### Effect of share of Pt replaced by Pd on the density of states near the Fermi level of PtAs2 (Pa-3)

Goal: find the share of Pt replaced by Pd at which PtAs2 (Pa-3) has a density of states near the Fermi level of 0.17 states/eV per atom, within 0.01 states/eV per atom. We use PBEsol calculations in GPAW with local orbitals. The structures used here come from an earlier relaxation with r2SCAN. The data set covers 25, 50, 75 and 100 % and no other settings.

First run: at 75 %, 0.22 states/eV per atom.

This is above the target, and the direction is not yet known. The next run is at 50 % and gives 0.17 states/eV per atom. The result is within the tolerance, so no further run is needed.